# Zn2AsI (P-6m2): adjusting pressure to reach a chosen lattice parameter a

We want to find the pressure at which the lattice parameter a of Zn2AsI (P-6m2) reaches 3.8681 Å, within 0.0020 Å. To answer this, we run calculations with PBEsol in GPAW. We can only run the calculations at 0, 0.5, 1 and 2 GPa.

We begin with a run at 0 GPa, which gives 3.8804 Å.

So far the result is too high. We know that pressure usually shortens the lattice parameters. This points to 0.5 GPa, which yields 3.8689 Å.

We reach the target at 0.5 GPa, with a result of 3.8689 Å, after two runs.